The goal is a mean nearest-neighbour distance of 1.892 Å for TaSbO5 (I4mm), with a tolerance of 0.004 Å. We vary the pressure and calculate each case with PBE in Quantum ESPRESSO 7.5. Not every setting can be computed. The runs are limited to 0, 5, 10 and 20 GPa.

The first run, at 0 GPa, gives 1.915 Å. Here the result is too high. Since pressure usually brings the atoms closer together, we can tell where to look rather than guess. The next run uses 10 GPa, and it yields 1.872 Å.

The last two runs define a straight line. It meets the target at about 5.3 GPa, so we take the nearest setting, 5 GPa. The result is 1.893 Å. That is close enough to 1.892 Å, and we can stop here.